At what biaxial strain in the (100) plane does HfCoW (Fmmm) have an in-plane stress of -2.77 GPa, within 0.30 GPa? Calculations with CHGNet 0.3.0 in the chgnet package answer this. Calculations are available only at the following settings: -1.5, -0.75, +0.75 and +1.5 %.

The first run, at +1.5 %, gives 3.11 GPa. At this point the value is too high. From physics, more stretching needs more tensile stress, so +0.75 % comes next, with a result of 1.53 GPa. A straight line through the last two runs reaches the target at about -1.29 %. The nearest available setting is -1.5 %, which gives -2.95 GPa. That result meets the target of -2.77 GPa within the tolerance, so no further runs are needed.